Which of 10 crystals of three elements has a mean nearest-neighbour distance of 2.71 Å, within 0.03 Å? The mean nearest-neighbour distance is calculated with PBE in GPAW, one candidate at a time. The mean atomic mass of each candidate is already known and listed below.

| candidate | mean atomic mass (u) |
|---|---|
| MgSnO3 (R-3) | 38.2 |
| Co4RuSi10 (C2/m) | 41.2 |
| TiTaGe4 (F222) | 86.6 |
| AlGaSe3 (Cc) | 66.7 |
| Au2PdSn (F-43m) | 154.8 |
| CoAg2Ru (Heusler) | 93.9 |
| HfTiC2 (R3m) | 62.6 |
| Rb3VSe4 (I-42m) | 77.9 |
| SrInBi (P6_3/mmc) | 137.1 |
| TaGaSe4 (Cmmm) | 94.4 |

Earlier results for crystals of three elements show that those with a higher mean atomic mass mostly have a larger mean nearest-neighbour distance. This guides the choice of candidates. The first candidate is Au2PdSn. Its mean nearest-neighbour distance comes out as 2.89 Å. The last value is too high. Choosing a lower mean atomic mass leads to SrInBi, with a mean atomic mass of 137.1 u, which gives 3.38 Å. Against the rule of thumb, SrInBi lies further from the target than the previous candidate. Factors other than the mean atomic mass also play a part. The search continues. A candidate with a lower mean atomic mass should bring the value down. The next one is Rb3VSe4, whose mean atomic mass is 77.9 u, and it gives 2.72 Å. This matches the target of 2.71 Å within the tolerance. The crystal sought has been found.